Search among crystals of three elements for a prescribed mean nearest-neighbour distance

Among 16 crystals of three elements, a crystal with a mean nearest-neighbour distance of 2.25 Å, within 0.04 Å, was sought. The mean nearest-neighbour distance was calculated for one candidate at a time with r2SCAN in the unnamed code.

The candidates and their known values of mean atomic mass are given in the table below.

| candidate | structure | mean atomic mass (u) |
|---|---|---|
| Si10SnC | Cm | 34.3 |
| Al2CuRh | P4/mmm | 55.1 |
| Nb2AlC | R-3m | 56.2 |
| Fe2Co3Ni3 | P4mm | 58.1 |
| Si2Ge2Sn | Cm | 64.0 |
| CrHO2 | Pnma | 21.3 |
| Mg2Cd3S5 | I-4m2 | 54.6 |
| Y2InN3 | P4/mmm | 55.8 |
| Ga3Sb2P | P3m1 | 80.6 |
| ErYCu2 | Heusler | 95.8 |
| Ca3PbF8 | P4/mmm | 40.0 |
| Mg3SeS2 | Imm2 | 36.0 |
| NbSi4C5 | P3m1 | 26.5 |
| YMgAg | P-62m | 73.7 |
| InAgS2 | I-42d | 71.7 |
| CaGe2Sn2 | P-3m1 | 84.6 |

For crystals of three elements, earlier results indicate that the mean nearest-neighbour distance tends to be larger when the mean atomic mass is higher. This was used to select the next candidate.

For InAgS2, the first candidate, the calculated mean nearest-neighbour distance is 2.50 Å. Too high. Moving to a lower mean atomic mass, the next candidate is Fe2Co3Ni3 (58.1 u), which yields 2.48 Å. The value lies above the target. Ca3PbF8, whose mean atomic mass is lower at 40.0 u, was calculated next and gives 2.39 Å. The result is too high. The next candidate, Si10SnC, has a lower mean atomic mass (34.3 u) and gives 2.23 Å. This crystal is the one sought, and the search ends after four runs.